So, for MgCdW2O8 (P2): which strain along [001] under uniaxial stress brings its mean nearest-neighbour distance to 1.902 Å, to within 0.001 Å? We'll work it out with r2SCAN, using VASP. Keep in mind that the choices are 0, +1.2, +2.4 and +3.6 %. We can't do a run at any other setting.

At +3.6 %, the result is 1.905 Å.

The value so far is too high, and we know that stretching a crystal usually moves its atoms apart. That points us to +2.4 %, which gives 1.902 Å. This result meets the target within the tolerance, and with two runs made, we're finished.